# Finding a target volume per atom in crystals that contain gallium

Goal: among 15 crystals that contain gallium, find one whose volume per atom is 29.504 Å³ within 0.800 Å³. Calculations use SevenNet-0+D3(BJ) in SevenNet 0.13.0, one crystal at a time. We already have the mean atomic mass for each crystal, listed below.

| candidate | mean atomic mass (u) |
|---|---|
| GaBSb2 (P-4m2) | 81 |
| Ga3AlN4 (P3m1) | 37 |
| Ga5Sb4As (Imm2) | 91 |
| Ga3AlN4 (P-43m) | 37 |
| YGa3N4 (Pm-3m) | 44 |
| ScGa2InO6 (P-3m1) | 40 |
| ScGa2InO6 (R3) | 40 |
| AlGaCu2O4 (C2/m) | 36 |
| Ga2SeS (R3m) | 63 |
| GaTe (C2/m) | 99 |
| GaN (rock salt) | 42 |
| GaInP2 (Pmn2_1) | 62 |
| AlGa3O6 (R3) | 33 |
| InGaZnO4 (R3m) | 45 |
| GaInTe2 (P-6m2) | 110 |

Earlier results show a trend for crystals that contain gallium. A higher mean atomic mass usually comes with a larger volume per atom. We choose candidates with this in mind.

1. For ScGa2InO6 (R3), the first candidate, the volume per atom is 11.083 Å³.
2. This is too low, so we pick a crystal with a higher mean atomic mass: GaTe, at 99 u. It gives 29.686 Å³.

That is the crystal we were after. The search ends.